At which biaxial strain in its plane does the mean nearest-neighbour distance of MoS2 (single layer) reach 2.434 Å, within 0.002 Å? Calculations with PBE in Quantum ESPRESSO 7.5 answer this. The available settings are limited to 0, +1.5, +3 and +4.5 %.

At 0 %, the first calculation gives 2.412 Å. So far the value is too low. It is known that stretching a crystal usually moves its atoms apart. This points to +3 % as the next setting. The result is 2.435 Å. This is within the tolerance of the target. The search ends with two runs in total. For exactly 2.434 Å, interpolation between the runs gives about +2.87 %.